Which of 9 crystals that contain boron has a heat capacity at 300 K of 20.4 J/(K·mol of atoms), within 0.3 J/(K·mol of atoms)? Candidates are calculated one at a time, using PET-OMAD-S in UPET 0.3.1. Known values of the volume per atom, from earlier calculations, are as follows:

| candidate | volume per atom (Å³) |
|---|---|
| Y3ZrB8 (P6/mmm) | 11.334 |
| TaV2B6 (R-3m) | 8.194 |
| GaB3P4 (P-43m) | 13.475 |
| InBN2 (I-42d) | 9.550 |
| Ga2BAs3 (P3m1) | 19.552 |
| Sc3SnB (Pm-3m) | 19.486 |
| B3PN2 (I-4m2) | 7.570 |
| Y2HfB6 (R-3m) | 11.057 |
| V2MoB6 (R-3m) | 8.004 |

Earlier results cover crystals that contain boron. In these, the heat capacity at 300 K is mostly higher where the volume per atom is larger. The search uses this as a guide. First up: TaV2B6, with a calculated heat capacity at 300 K of 15.8 J/(K·mol of atoms). Too low. GaB3P4, with a larger volume per atom of 13.475 Å³, comes next. It yields 17.4 J/(K·mol of atoms). That is too low. The next candidate has a larger volume per atom: Sc3SnB, at 19.486 Å³. It gives 22.0 J/(K·mol of atoms). The search ends without a match. Based on the results so far and the rule that guided the search, the wanted crystal should have a volume per atom between 13.475 Å³ and 19.486 Å³. No untried candidate falls in that range. The closest result was that of Sc3SnB, at 22.0 J/(K·mol of atoms).